Screening crystals that contain germanium by density

The question here is which of 15 crystals that contain germanium has a density of 11.12 g/cm³, within 0.20 g/cm³. The density is calculated one candidate at a time with PBE+D3(BJ) in the unnamed code. For every candidate, the mean atomic mass is already available, as shown below.

```
candidate          mean atomic mass (u)
Ge3SnC4 (P3m1)                     48.1
Hf2TaNbGe4 (Pmmm)                 115.2
GeS2 (Ibam)                        45.6
GeSeS (P-3m1)                      61.2
Si3GeO8 (C2/m)                     23.7
Ge3As4 (P-43m)                     73.9
ZrGeTe4 (Cmc2_1)                  112.4
GeSn2Se3S3 (P3m1)                  71.5
Ga4GeO8 (C2/m)                     36.9
Y2GeI2 (C2/m)                     100.8
SiGeP2 (P3m1)                      40.7
Ga4GeSe8 (C2/m)                    75.6
SiGePb2N4 (P3m1)                   71.4
Ge3Se2S4 (P-3m1)                   56.0
MgGeO3 (P4mm)                      29.0
```

For crystals that contain germanium, previous calculations suggest that a higher mean atomic mass usually goes together with a higher density. The search made use of this trend.

For the first candidate, GeSeS, the calculated density is 4.88 g/cm³. The result lies below the target, so ZrGeTe4 is tried next, as its mean atomic mass is higher (112.4 u). It gives 6.59 g/cm³. Since the result is below the target, a crystal with a higher mean atomic mass is chosen next. This is Hf2TaNbGe4, whose mean atomic mass is 115.2 u, and it gives 11.04 g/cm³. This matches the target of 11.12 g/cm³ within the tolerance, so the search among the crystals ends here.